Search among crystals of four elements for a target mean nearest-neighbour distance

This search looks among 8 crystals of four elements for a mean nearest-neighbour distance of 2.1830 Å, within 0.0300 Å, calculating one candidate at a time with PET-OMat-S+D3(BJ) in UPET.

Known values of mean atomic mass for all candidates are as follows.

```
candidate     structure  mean atomic mass (u)
InBi2SbTe6           Pm                 142.0
Sb2As2Te3Se3       C2/m                 101.3
Sc3AlInN5           R3m                  34.7
ZrTiSe2S2          P3m1                  60.2
BiSb3Te3S3          R3m                 105.3
Pt2Sn2SeS7         P3m1                  77.6
K4Mg3NiF12        Im-3m                  25.8
Si4GeSnN8            Pm                  29.7
```

For crystals of four elements, earlier results indicate that the mean nearest-neighbour distance is mostly larger where the mean atomic mass is higher, which informs the choice of candidate.

BiSb3Te3S3 is the first candidate. Its mean nearest-neighbour distance is 2.8441 Å. Sc3AlInN5 follows, as its mean atomic mass of 34.7 u is lower and the last result was too high. The result is 2.1961 Å. This matches the target of 2.1830 Å within the tolerance, and after two runs the crystal sought has been found.